Which of 12 crystals that contain sulfur has a refractive index of 2.07, within 0.04? The candidates were calculated one at a time with PBE in VASP 6.6.1 to answer this.

For each candidate, the band gap is already known from previous calculations and is shown below.

| candidate | structure | band gap (eV) |
|---|---|---|
| ZnPbSeS | Pmm2 | 0.56 |
| Y2Te2S | P-6m2 | 0.77 |
| LiLaSO | P4/nmm | 3.17 |
| Tl3SbS3 | R3m | 1.58 |
| VCu3S4 | P-43m | 1.02 |
| Li8Se3S | Pm-3m | 2.97 |
| BeS | NiAs type | 1.45 |
| CsLiH4SO5 | Cm | 4.49 |
| Ba4SeS3 | Pm-3m | 2.17 |
| Zn2BeTeS2 | Imm2 | 1.30 |
| LaLuSO2 | P3m1 | 2.61 |
| CaS | zinc blende | 3.63 |

The choice of candidates was guided by a trend seen earlier for crystals that contain sulfur: where the band gap is larger, the refractive index is mostly lower. The search begins with Zn2BeTeS2, which gives a refractive index of 2.58. Since the result lies above the target, the next candidate has a larger band gap. It is LaLuSO2, at 2.61 eV, and it gives 2.04. This is the crystal the search was looking for, so no further candidates were examined.